We calculate the band gap of 14 crystals that contain germanium one after the other with GLLB-SC in GPAW 26.7.0, until a value lies within 0.20 eV of 3.04 eV. The geometries come from a prior relaxation with r2SCAN.

The mean atomic mass of each candidate is known in advance:

| candidate | mean atomic mass (u) |
|---|---|
| Ge4SnTe5 (Cm) | 104.72 |
| Si4GeSn (C222_1) | 50.61 |
| GeO2 (P6_222) | 34.88 |
| Si3Ge3N8 (P31c) | 29.59 |
| GeSnSeS (R3m) | 75.59 |
| ZrZn4SiGeSnN8 (P1) | 42.76 |
| Si8GeSn3 (C2) | 54.45 |
| Si11Ge (Cm) | 31.80 |
| CdGeP2 (I-42d) | 61.75 |
| Hf2GeN4 (Imma) | 69.38 |
| Zn2SiGeN4 (P2_1) | 35.94 |
| CdGe2SnN4 (Cm) | 54.05 |
| Mg2SiGeN4 (P2_1) | 25.67 |
| MgZnSiGeN4 (P1) | 30.80 |

For crystals that contain germanium, earlier results indicate that the band gap is mostly smaller where the mean atomic mass is higher. The choice of candidates follows this trend. The search begins with GeSnSeS, which gives 0.64 eV. To bring the value up, Si4GeSn is chosen for its lower mean atomic mass of 50.61 u. It yields 0.79 eV. Below target, so the search moves to Si3Ge3N8, with a lower mean atomic mass (29.59 u), and obtains 5.56 eV. From a straight line through the last two points, the target lies at a mean atomic mass of about 40.69 u, so ZrZn4SiGeSnN8, the nearest remaining candidate at 42.76 u, is next and gives 3.06 eV. This value matches the target of 3.04 eV within the tolerance, so the search ends with this crystal.